The aim was to find which of 15 crystals of four elements had a volume per atom of 11.253 Å³, within 0.700 Å³. The volume per atom was calculated with SevenNet-l3i5 in SevenNet for one candidate at a time.

For all candidates, the mean atomic mass was available beforehand. The values are listed below.

| candidate | mean atomic mass (u) |
|---|---|
| CsRbGeF6 (F-43m) | 45 |
| TiVPb2O6 (P4/mmm) | 61 |
| Hf3Ta3Al6C10 (P-3m1) | 62 |
| KAgH2O2 (Amm2) | 30 |
| TiSiCO6 (P2) | 20 |
| Na2SrCdSb2 (Pmc2_1) | 82 |
| LaSc2BiO6 (I-42m) | 53 |
| TiVMnFe (P4mm) | 52 |
| CsRb3ICl3 (Pm-3m) | 78 |
| FeCu2GeSe4 (I-42m) | 71 |
| Ni3Cu3Se5S (P3m1) | 66 |
| Mg4SnTe2S3 (I4mm) | 57 |
| MgScHC (P4/mmm) | 21 |
| ZrAgSiAs (P4/nmm) | 76 |
| BaTi2PbO6 (I4mm) | 54 |

Earlier results for crystals of four elements showed that those with a higher mean atomic mass mostly had a larger volume per atom, and this guided the choice of candidates. Starting with Ni3Cu3Se5S, the calculation gave 18.469 Å³. Being too high, the result led to the choice of TiVMnFe, a crystal with a lower mean atomic mass of 52 u, which yielded 12.536 Å³. The value lay above the target, so the search moved to a lower mean atomic mass. For CsRbGeF6, with 45 u, the calculation gave 20.089 Å³. Contrary to the rule of thumb, the calculation for CsRbGeF6 led away from the target. The mean atomic mass was therefore not a complete guide. As the value exceeded the target, the next candidate was MgScHC, whose mean atomic mass was lower at 21 u. The result was 11.504 Å³. With this result the search was complete, as the crystal met the target.